# Search over strain along [010] under uniaxial stress for a target uniaxial stress of HfNb2CN2 (Imm2)

Goal: the strain along [010] under uniaxial stress at which the uniaxial stress of HfNb2CN2 (Imm2) reaches 6.4 GPa, within 2.0 GPa. Calculations use PBEsol in VASP. The choice is limited to -2.4, -1.2, +1.2 and +2.4 %. Runs at other settings are not possible.

First setting -2.4 %. The value comes out as -18.5 GPa. The result is too low. From physics, more stretching needs more tensile stress. That points to -1.2 % as the next setting. -1.2 % gives -8.6 GPa. Drawing a straight line through the two latest runs points to about +0.6 %. So the next run is at +1.2 %, which gives 7.2 GPa. The value is within the tolerance. The target was 6.4 GPa. Runs made: three runs.